### Crystals of space group R-3m that contain phosphorus screened for a given formation energy

The aim was to find which of 14 crystals of space group R-3m that contain phosphorus had a formation energy of -0.613 eV/atom, within 0.100 eV/atom. The formation energy was calculated for one candidate at a time with MACE-MPA-0 in MACE. For each candidate the mean nearest-neighbour distance was known from earlier calculations, as listed in the following table.

| candidate | mean nearest-neighbour distance (Å) |
|---|---|
| Li4MgP2 | 2.50 |
| LaZnPO | 2.43 |
| LaCuPO | 2.37 |
| Ga2SbP | 2.65 |
| Li4HgP2 | 2.51 |
| Sr3P2O8 | 1.77 |
| Ge3Sn3P8 | 2.47 |
| Ba3P2O8 | 1.83 |
| Al2AsP | 2.56 |
| GaInP2 | 2.62 |
| Hg2PBr | 2.84 |
| LaMgPO | 2.46 |
| Ga2AsP | 2.58 |
| LaCdPO | 2.48 |

Previous results for crystals of space group R-3m that contain phosphorus indicated that the formation energy mostly rose with the mean nearest-neighbour distance, those with a larger mean nearest-neighbour distance having a higher formation energy. The search followed this.

1. Ga2SbP came first and gave a formation energy of -0.023 eV/atom.
2. Since the value exceeded the target, Li4HgP2, with its smaller mean nearest-neighbour distance of 2.51 Å, was taken next, giving -0.538 eV/atom.

This one fell within the tolerance and was taken as the result of the search for -0.613 eV/atom.